Question: which of 9 magnesium vacancies has a defect formation energy of 6.5 eV, within 0.3 eV? Defect formation energy was calculated one candidate at a time with SevenNet-l3i5 in SevenNet. Each candidate already has a calculated outward shift of the neighbours from earlier work. These are the values:

| candidate | crystal structure | defect | mean outward shift of neighbours (Å) |
|---|---|---|---|
| Mg7Zn | P-6m2 | Mg vacancy (site 3 of 3), cell of 71 atoms | −0.035 |
| Mg2Zn3CdSe6 | P3m1 | Mg vacancy (site 1 of 2), cell of 35 atoms | −0.096 |
| MgTe | P6_422 | Mg vacancy, cell of 23 atoms | −0.067 |
| MgScB4 | Pmmm | Mg vacancy, cell of 23 atoms | 0.018 |
| MgO | R-3m | Mg vacancy, −2.4% biaxial strain in the (111) plane, cell of 31 atoms | 0.072 |
| Mg5Pb | R32 | Mg vacancy (next to 9 Mg and 3 Pb), cell of 23 atoms | −0.034 |
| MgZn3O4 | P3m1 | Mg vacancy (site 2 of 2), cell of 47 atoms | 0.341 |
| MgGeO3 | R-3 | Mg vacancy, cell of 39 atoms | 0.081 |
| MgZnO2 | R-3m | Mg vacancy, +2.4% biaxial strain in the (0001) plane, cell of 27 atoms | 0.196 |

In magnesium vacancies, the outward shift of the neighbours and defect formation energy have mostly moved together in earlier results: a larger outward shift of the neighbours, a higher defect formation energy. That is used to pick the next candidate.

The Mg vacancy in Mg2Zn3CdSe6 first: 4.5 eV.

Too low, so next a crystal with a larger outward shift of the neighbours: the Mg vacancy in Mg5Pb (−0.034 Å), which gives 0.4 eV.

Contrary to the rule of thumb, the Mg vacancy in Mg5Pb lands further from the target, so more than outward shift of the neighbours matters. Since the value is too low, a larger outward shift of the neighbours is needed. The Mg vacancy in MgZnO2, with 0.196 Å, gives 6.5 eV.

This crystal meets the target within the tolerance. Total: three runs.